The search looks among 10 crystals of three elements for one with a minimum direct gap of 1.64 eV, to within 0.10 eV. Candidates are calculated one after the other with r2SCAN+D4 in VASP 6.6.1. Structural relaxation was done beforehand with r2SCAN, a different method from that of the calculations themselves.

The table below gives the mean atomic mass of every candidate, which is known in advance.

<table>
<tr><th>candidate</th><th>structure</th><th>mean atomic mass (u)</th></tr>
<tr><td>Zn5Te3Se2</td><td>Cm</td><td>86.8</td></tr>
<tr><td>Al2SiO5</td><td>P-1</td><td>20.3</td></tr>
<tr><td>Al7Sb3As4</td><td>R3m</td><td>61.0</td></tr>
<tr><td>Ca5ZnO6</td><td>P-6m2</td><td>30.1</td></tr>
<tr><td>NaHO</td><td>P2_1/m</td><td>13.3</td></tr>
<tr><td>Ga3Sb2As</td><td>Imm2</td><td>87.9</td></tr>
<tr><td>CaCu2O2</td><td>I4_1/amd</td><td>39.8</td></tr>
<tr><td>NaHS</td><td>P2_1/m</td><td>18.7</td></tr>
<tr><td>Al5GaN6</td><td>P31m</td><td>24.1</td></tr>
<tr><td>Al3Ga2P5</td><td>R3m</td><td>37.5</td></tr>
</table>

For crystals of three elements, earlier results suggest that the minimum direct gap is mostly smaller where the mean atomic mass is higher. The choice of candidates follows this trend.

1. The first candidate is Al5GaN6, with a minimum direct gap of 4.43 eV.
2. Since the value is too high, the search turns to a higher mean atomic mass, choosing Al7Sb3As4 (61.0 u). It gives 0.96 eV.
3. Since the value is too low, the search turns to a lower mean atomic mass, choosing Al3Ga2P5 (37.5 u). It gives 2.42 eV.
4. Too high, so CaCu2O2 is tried next, with a higher mean atomic mass of 39.8 u. Its result is 1.72 eV.

This crystal is the one that was looked for, so the search ends after four runs.